The task is to find the biaxial strain in the (001) plane at which the mean nearest-neighbour distance of TaNbAsP (Imm2) reaches 2.5362 Å, within 0.0020 Å. This is determined by calculations with MACE-MPA-0 in MACE 0.3.16. Settings other than -1.5, -0.75, 0, +0.75 and +1.5 % cannot be run.

The first run, at +0.75 %, gives 2.5521 Å.

The last value is too high. Because stretching a crystal usually moves its atoms apart, the search moves to -0.75 %. The result there is 2.5362 Å. This is within the tolerance, and the search ends.